### Dependence of the maximum zone-centre phonon frequency without LO shift of NiSi2 (fluorite) on strain along [001] under uniaxial stress

At which strain along [001] under uniaxial stress does the maximum zone-centre phonon frequency without LO shift of NiSi2 (fluorite) come to 320.75 cm⁻¹, within a tolerance of 0.50 cm⁻¹? This is established through calculations with PBE using CP2K. Calculations can be performed only at the following settings: 0, +1.2, +2.4 and +3.6 %.

An initial calculation at +2.4 % yields 323.99 cm⁻¹. As the value is too high and the direction of change is not yet known, a second run at +3.6 % is performed, with a result of 326.86 cm⁻¹. A linear estimate based on the last two results places the target near +1.0 %. The run is therefore made at +1.2 %, the closest available setting, and yields 320.75 cm⁻¹. The value falls within the accepted tolerance, which brings the search to an end after three runs.